Searching over the biaxial strain in the (001) plane for a wanted volume per atom in TiMo (Cmmm)

We look for the biaxial strain in the (001) plane that brings the volume per atom of TiMo (Cmmm) to 14.92 Å³ (tolerance 0.02 Å³), calculating with LDA in VASP 6.6.1. The choice is limited to -1.5, -0.75, 0, +0.75 and +1.5 %. Settings in between can't be run.

The first run, at 0 %, gives 15.01 Å³. So far the result is too high. We know that stretching a crystal usually gives it more volume. That points to −1.5 %, which gives 14.82 Å³. Going by a straight line through the last two results, the target should be near −0.71 %. At −0.75 %, the nearest setting, we get 14.91 Å³. Good enough. The search is finished.